From 13 films that contain phosphorus, a crystal is to be identified whose electron affinity is 5.0 eV, within 0.1 eV. The electron affinity is obtained one candidate at a time from PBEsol+D3(BJ) calculations in GPAW 26.7.0. Before these calculations, the structures were relaxed with PBEsol.

The table below lists the band gap of each candidate, as obtained in earlier calculations.

```
candidate             crystal structure                     film  band gap (eV)
AlGaSbP(11-20)                     P3m1                   12.3 Å            0.7
AlGa2P3(100)                      I-4m2                    7.7 Å            1.2
Ga2PN(11-20)                       P3m1                    7.0 Å            1.1
Al2PN(11-20)                        R3m                    6.9 Å            1.3
GaIn4P5(100)                       Imm2                    8.2 Å            1.2
In2SbP(11-20)                       R3m                    4.4 Å            1.5
In3SbAsP(010)                      Imm2                    8.7 Å            0.7
In2PN(11-20)                       P3m1                    5.7 Å            0.6
AlIn2SbP2(100)                     Imm2                    8.4 Å            1.0
In20Sb2As3P15(11-20)                  –  10 Å, Sb at the surface            0.9
Al2GaAsP2(010)                     Imm2                    5.9 Å            0.2
Sr2InPO6(110)                     Fm-3m                   10.9 Å            0.3
GaInP2(11-20)                       R3m                    4.0 Å            1.8
```

The choice is guided by earlier results for films that contain phosphorus: where the band gap is larger, the electron affinity mostly takes a smaller value.

Starting with GaIn4P5(100), the calculated electron affinity is 4.0 eV. As the value falls short of the target, the next candidate should have a smaller band gap. This is Al2GaAsP2(010), at 0.2 eV, which gives 5.1 eV. The result matches the target of 5.0 eV within the tolerance, so this crystal is the one looked for, found after two runs.